Looking through crystals of space group R3 for a target band gap

The question was which of 10 crystals of space group R3 comes to a band gap of 0.92 eV, within 0.10 eV. I calculated the band gap one candidate at a time with PBEsol in GPAW. The following table gives the mean nearest-neighbour distance of all the candidates, as found in earlier calculations.

```json
[
  {"candidate": "Pt4Pb7Sb", "mean nearest-neighbour distance (Å)": 2.72},
  {"candidate": "TiAl3O6", "mean nearest-neighbour distance (Å)": 1.89},
  {"candidate": "Na2TaNbS6", "mean nearest-neighbour distance (Å)": 2.44},
  {"candidate": "CaAlSnBO6", "mean nearest-neighbour distance (Å)": 1.68},
  {"candidate": "HfNiBi2O6", "mean nearest-neighbour distance (Å)": 2.10},
  {"candidate": "Al4NiAg3", "mean nearest-neighbour distance (Å)": 2.54},
  {"candidate": "MgCdGe2O6", "mean nearest-neighbour distance (Å)": 1.94},
  {"candidate": "Al2S3", "mean nearest-neighbour distance (Å)": 2.22},
  {"candidate": "Ga2InP3", "mean nearest-neighbour distance (Å)": 2.40},
  {"candidate": "Al3GaS6", "mean nearest-neighbour distance (Å)": 2.38}
]
```

Since earlier results for crystals of space group R3 show that a larger mean nearest-neighbour distance mostly comes with a smaller band gap, I let this guide the choice. The search began with MgCdGe2O6, at 2.46 eV. That is too high, so next I took a crystal with a larger mean nearest-neighbour distance: Ga2InP3, whose mean nearest-neighbour distance is 2.40 Å. It gave 0.89 eV. That matches 0.92 eV, so this crystal is the one the search was after.